Calculations with PET-OMat-S+D3(BJ) (UPET) are used to find the share of Ga replaced by In that brings the lattice parameter c of Al2Ga2AsP3 (Pm) to 13.1205 Å, within 0.0300 Å. Calculations are available only at the following settings: 0, 25, 50, 75 and 100 %.

The search starts at 0 %, giving 12.9060 Å. An extreme setting was tried first. Its result was too low, which leaves only the settings on one side of it. Of these, 50 % is run next and gives 13.1415 Å. The target of 13.1205 Å is thus reached within tolerance after two runs.